For Li2La2Ti3O10 (I4/mmm), we search for the pressure that gives a lattice parameter c of 24.2141 Å, with a tolerance of 0.1000 Å. The calculations use PET-OMAD-S in UPET. Calculations are limited to this set: 0, 4, 8, 12 and 16 GPa.

We start at 0 GPa and get 26.0620 Å. We know that pressure usually shortens the lattice parameters. With the current value too high, that points towards 8 GPa, and the run there gives 24.8157 Å.

A straight line through the last two runs reaches the target at about 11.9 GPa. The nearest setting available is 12 GPa, which gives 24.1606 Å. That is close enough to 24.2141 Å, and the search ends after three runs.